# Matching the minimum direct gap to a target across crystals that contain nitrogen

The goal is a minimum direct gap of 3.25 eV, to within 0.10 eV, among 10 crystals that contain nitrogen. Candidates are calculated one after another with rev-vdW-DF2 in Quantum ESPRESSO. Geometries come from an earlier relaxation with PBEsol.

The mean atomic mass of each candidate is already known:

```
candidate  structure  mean atomic mass (u)
GaAlN2           R3m                 31.18
ScAlN2           R3m                 24.99
Sn3N4          Fd-3m                 58.88
GeSn5N8        F-43m                 55.59
InAlN2           R3m                 42.45
YAlN2            R3m                 35.98
Ge3N4          Fd-3m                 39.13
HfSn5N8        F-43m                 63.15
CdCN2           R-3m                 38.11
CdN2          I4/mmm                 46.81
```

Guide for the choice: in earlier results for crystals that contain nitrogen, the minimum direct gap was mostly smaller where the mean atomic mass was higher.

First run: HfSn5N8, giving 0.76 eV.

Since that is too low, YAlN2, with a lower mean atomic mass of 35.98 u, is next. Result: 2.53 eV.

The result is below the target. We move to a lower mean atomic mass and take GaAlN2 (31.18 u), which gives 2.66 eV.

The value falls short of the target, so the next candidate has a lower mean atomic mass. ScAlN2, at 24.99 u, gives 3.17 eV.

This crystal matches the target value 3.25 eV, so the search stops after four runs.